### A survey of crystals of space group R-3m that contain carbon for a target Fermi velocity

Calculations with GPAW, using PBE, are performed candidate by candidate in order to find which of 12 crystals of space group R-3m that contain carbon has a Fermi velocity of 5.08 ×10⁵ m/s, within 0.20 ×10⁵ m/s.

Previous calculations provide the mean nearest-neighbour distance for all of the candidates. These values are given below.

```
candidate	mean nearest-neighbour distance (Å)
TaVC2	2.15
ZrVC2	2.19
TiMoC2	2.17
NbCrC2	2.13
ScVC2	2.15
Hf2CN	2.30
Hf2SiC	2.42
Zr2CN	2.32
NbAlC2	2.19
ZrMoC2	2.24
HfTiC2	2.23
HfMoC2	2.23
```

Which candidate to try is decided with reference to crystals of space group R-3m that contain carbon, for which earlier work shows that a larger mean nearest-neighbour distance is mostly accompanied by a higher Fermi velocity. For TaVC2, the first crystal calculated, the Fermi velocity is 4.82 ×10⁵ m/s. As the result falls short of the target, the next candidate should have a larger mean nearest-neighbour distance. TiMoC2, with 2.17 Å, yields 5.12 ×10⁵ m/s. This is the crystal that was sought, and the search ends after two runs.